Finding the strain along [0001] under uniaxial stress that gives Cd4TeSe3 (P3m1) a chosen volume per atom

Here the strain along [0001] under uniaxial stress serves as the setting to be tuned. The goal is a volume per atom of 29.812 Å³ for Cd4TeSe3 (P3m1), within 0.030 Å³, as calculated with PET-OMat-S+D3(BJ) in UPET 0.3.1. Only the settings -3, -1.5, 0, +1.5 and +3 % are accessible in the calculations.

A first calculation is made at -1.5 %. It yields 29.996 Å³. The value obtained so far was too high. It is known that stretching a crystal usually gives it more volume. The next run therefore used -3 %, on the side this points to. It gave 29.832 Å³. The target was 29.812 Å³, and this result lies within the tolerance. The search therefore ends.